# Searching crystals that contain cadmium for a target shear modulus

I searched 14 crystals that contain cadmium for a shear modulus of 60 GPa, allowing 2 GPa either way, calculating one candidate at a time with PBE in VASP.

The table below lists the formation energy of each candidate, taken from earlier calculations.

```
candidate	structure	formation energy (eV/atom)
CdSe	P6_3/mmc	-0.5159
CdS	zinc blende	-0.6338
CdZnS2	P-4m2	-0.7023
Cd3TeSeS	P3m1	-0.5397
NaGaCd2	F-43m	-0.0379
ZnCdHg2SeS3	Pmm2	-0.4039
TaCdO3	cubic perovskite	-1.9915
CdMoSnO6	P312	-1.5837
CdFeCo2	Heusler	0.2637
MgCdSeS	Pmm2	-0.9735
Li2CdSiSe4	I-4	-0.8330
BeCd2TeSe2	P3m1	-0.5276
Mg4CdO5	Immm	-2.3248
MgZn2Cd2S5	R3m	-0.8336
```

Among crystals that contain cadmium, the earlier calculations mostly pair a higher formation energy with a lower shear modulus. I applied this rule only to crystals that contain cadmium when choosing the next candidate.

For the first candidate, NaGaCd2, I obtained 7 GPa.

Since the result was too low, the next candidate needed a lower formation energy. I chose CdMoSnO6, with −1.5837 eV/atom, and got 35 GPa.

Too low. I picked Mg4CdO5 next, with a lower formation energy of −2.3248 eV/atom, and obtained 90 GPa.

Following a straight line through the last two results leads to a formation energy of about −1.9206 eV/atom. I ran TaCdO3, the nearest remaining candidate at −1.9915 eV/atom, and obtained 59 GPa.

Since this result is within the tolerance, I stopped here. This is the crystal the search was for.